Here we have 11 crystals that contain lithium, and we want the one whose formation energy is −0.43 eV/atom, within 0.06 eV/atom. We'll compute formation energy candidate by candidate with PBEsol in CP2K.

From earlier calculations we already know the mean nearest-neighbour distance for every candidate. The table lists them.

| candidate | mean nearest-neighbour distance (Å) |
|---|---|
| KLiNb2O6 (R32) | 2.076 |
| NaLi2Sb (Heusler) | 2.964 |
| LiBiSe3 (R-3c) | 2.540 |
| LiPb (Fd-3m) | 3.224 |
| LiMg2In2Ir3 (P-4m2) | 2.744 |
| NaLiTa2S6 (Cmmm) | 2.490 |
| Li2AlInTe4 (I-4) | 2.691 |
| CsLiSe (P4/nmm) | 2.983 |
| NaLi3C2O6 (P-3m1) | 1.648 |
| Li2TlSb (Heusler) | 3.034 |
| Li2ZnSiSe2S2 (C2) | 2.275 |

Looking at earlier results for crystals that contain lithium, we see that a larger mean nearest-neighbour distance usually comes with a higher formation energy. That tells us where to look.

1. Our first calculation is for NaLi2Sb, and it gives −0.55 eV/atom.
2. This is too low. A crystal with a larger mean nearest-neighbour distance is next. This is Li2TlSb, with a mean nearest-neighbour distance of 3.034 Å. It gives −0.42 eV/atom.

So the search stops here: this crystal is the one, found after two runs.